Among 10 crystals of space group P3m1, I looked for one with a minimum optical phonon frequency of 73 cm⁻¹ to within 3 cm⁻¹. The calculations were done with PET-MAD-S 1.6 in UPET, one candidate at a time. Here is the bulk modulus of each candidate, as known from earlier calculations:

```json
[
  {"candidate": "Ga6SbAs3N2", "bulk modulus (GPa)": 77.37},
  {"candidate": "HfMoC", "bulk modulus (GPa)": 210.69},
  {"candidate": "Al2InBi3", "bulk modulus (GPa)": 42.25},
  {"candidate": "InAuSb2", "bulk modulus (GPa)": 50.66},
  {"candidate": "Si2GeSnC2", "bulk modulus (GPa)": 124.12},
  {"candidate": "HfTa2SiC4", "bulk modulus (GPa)": 193.78},
  {"candidate": "Al2In4As5P", "bulk modulus (GPa)": 62.43},
  {"candidate": "InBSbP", "bulk modulus (GPa)": 77.17},
  {"candidate": "TiNb2MoN4", "bulk modulus (GPa)": 251.71},
  {"candidate": "Si7SnC8", "bulk modulus (GPa)": 197.08}
]
```

What helps here is that, for crystals of space group P3m1, earlier results show a higher bulk modulus mostly going with a higher minimum optical phonon frequency. I picked candidates on that basis.

Starting with Si7SnC8, the result was 78 cm⁻¹. That is too high, so the next candidate has a lower bulk modulus: HfTa2SiC4, with 193.78 GPa. It gave 74 cm⁻¹. That matches the target of 73 cm⁻¹ within the tolerance, so this is the crystal I was looking for. It took two runs to find it.